A search through crystals that contain aluminium for a given formation energy

There are 12 crystals that contain aluminium to choose from. We look for one with a formation energy of −1.734 eV/atom, within 0.100 eV/atom. The formation energy is calculated with PBEsol in VASP, one candidate at a time.

The volume per atom of each candidate was calculated earlier. The next table gives these values.

| candidate | volume per atom (Å³) |
|---|---|
| MgAl4HgO8 (F-43m) | 10.2 |
| AlGa2In2As5 (C2) | 24.8 |
| Al2Ag2SeS3 (C2) | 21.5 |
| LuAl4In3O12 (R3) | 10.2 |
| AlGa3In2Sb6 (C222) | 24.1 |
| LaLuAl2O6 (I-42m) | 10.3 |
| Al3GaSb3N (Cm) | 23.2 |
| Al2Cu3RhO6 (C2/m) | 10.4 |
| LaAlTe3 (I-4m2) | 36.1 |
| TaAl2Co (P4/mmm) | 14.1 |
| V2ZnAl (P4/mmm) | 13.5 |
| AlGa4In3N8 (Pm) | 12.7 |

The choice is guided by earlier results for crystals that contain aluminium. In those, the volume per atom and the formation energy mostly increase together. A larger volume per atom therefore points to a higher formation energy.

1. The first candidate is Al2Ag2SeS3. Its formation energy comes out as −0.711 eV/atom.
2. We are above the target. Next is TaAl2Co, with a smaller volume per atom of 14.1 Å³. Its result is −0.267 eV/atom.
3. The result for TaAl2Co moved away from the target. This goes against the rule of thumb. So the volume per atom is not all that counts. We continue the search. We are above the target. Next is MgAl4HgO8, with a smaller volume per atom of 10.2 Å³. Its result is −2.661 eV/atom.
4. The last two results give a linear estimate. The target should lie at a volume per atom of about 11.7 Å³. Among those left, AlGa4In3N8 is closest at 12.7 Å³. It yields −0.449 eV/atom.
5. A linear estimate from the last two results points to a volume per atom near 11.2 Å³. The closest remaining candidate is Al2Cu3RhO6 (10.4 Å³). The result is −1.680 eV/atom.

This is the crystal we were looking for. The search stops here.